## Searching point defects in crystals that contain niobium for a target change in volume per atom

Target: a change in volume per atom of -2.45 % ± 0.20 %, among 12 point defects in crystals that contain niobium. Each change in volume per atom is calculated individually with r2SCAN+D3(BJ) in VASP 6.6.1.

For each candidate, the distance to the site's neighbours is already known from previous calculations:

| candidate | crystal structure | defect | mean distance to neighbours (Å) |
|---|---|---|---|
| NbMoSeS3 | P3m1 | 16.7% Cl | 2.5663 |
| Nb2WMoS8 | Pmm2 | 25% Bi | 2.6499 |
| NbSe2 | P6_3/mmc | S-doped, cell of 24 atoms | 2.4438 |
| HfNbSnS6 | P3m1 | Ta-doped, cell of 36 atoms | 2.4711 |
| NbWS4 | P-6m2 | Fe-doped, cell of 24 atoms | 2.3214 |
| Nb4Se3S5 | P3m1 | 6.67% Cl | 2.5705 |
| NbWTeSe3 | P3m1 | Bi-doped, cell of 24 atoms | 2.8092 |
| NbMoTeSe3 | P3m1 | As-doped, cell of 24 atoms | 2.5417 |
| NbWSe2S2 | P-6m2 | 25% Sb | 2.9999 |
| NbWSe4 | P-6m2 | As-doped, cell of 24 atoms | 2.5314 |
| Nb2CS2 | R-3m | Cl-doped, cell of 35 atoms | 2.6044 |
| HfNbS4 | P-3m1 | 25% Bi | 3.0188 |

Previous results for point defects in crystals that contain niobium show distance to the site's neighbours and change in volume per atom rising together in most cases, with a larger distance to the site's neighbours usually paired with a larger change in volume per atom. This guides the selection.

The first candidate is Nb4Se3S5 with 6.67% Cl, with a change in volume per atom of 0.16 %.

Since the value is too high, we choose S-doped NbSe2, whose distance to the site's neighbours is smaller at 2.4438 Å. The result is -0.75 %.

That is too high, so a crystal with a smaller distance to the site's neighbours comes next: Fe-doped NbWS4, with a distance to the site's neighbours of 2.3214 Å. It gives -2.57 %.

The search therefore ends here, with this crystal as the one sought.